For ZnCdSn2O6 (R3), I want the biaxial strain in the (0001) plane that puts the density at 6.66 g/cm³, within 0.01 g/cm³. The runs use PBE in VASP 6.6.1. I could only run the calculations at -1, -0.5, 0, +0.5 and +1 %.

The first run, at +1 %, gives 6.59 g/cm³.

So far the result is too low, and stretching a crystal usually lowers its density. I therefore tried 0 % next and got 6.66 g/cm³.

This result is within the tolerance, which ends the search after two runs.